**Selection of crystals of space group P-3m1 by elastic constant C12**

Which of 9 crystals of space group P-3m1 has an elastic constant C12 of 36 GPa, within 5 GPa? The elastic constant C12 is calculated for one candidate at a time with PET-OMat-S+D3(BJ) in UPET.

Earlier calculations provide these values of the volume per atom:

| candidate | volume per atom (Å³) |
|---|---|
| Gd2O3 | 14.119 |
| HfSnS4 | 22.075 |
| La2O3 | 16.197 |
| In2O3 | 12.639 |
| Sc2O3 | 11.015 |
| Y2O3 | 13.458 |
| GaInSe2 | 26.995 |
| In2Se2S | 24.394 |
| Pt2SnS6 | 18.958 |

The choice is guided by earlier results for crystals of space group P-3m1. In these, a larger volume per atom mostly comes with a lower elastic constant C12. The first candidate is Pt2SnS6. Its elastic constant C12 comes out at 51 GPa. Above the target. The search turns to HfSnS4, whose volume per atom is 22.075 Å³, a larger value. Its result is 38 GPa. This crystal is the match. The search took two runs.